To find the biaxial strain in the (0001) plane at which the in-plane stress of TiMo3CN3 (P3m1) comes to -5.527 GPa (within 1.000 GPa), I ran r2SCAN calculations in VASP 6.6.1. As for the grid, it covers -1.6, -0.8, +0.8 and +1.6 % and nothing in between, since no other settings could be run.

The first run, at +1.6 %, gives 10.691 GPa. The value so far is too high. Since more stretching needs more tensile stress, the next setting to try is -0.8 %, which gave -5.915 GPa. Done: -0.8 % gives -5.915 GPa, close enough to -5.527 GPa, after two runs.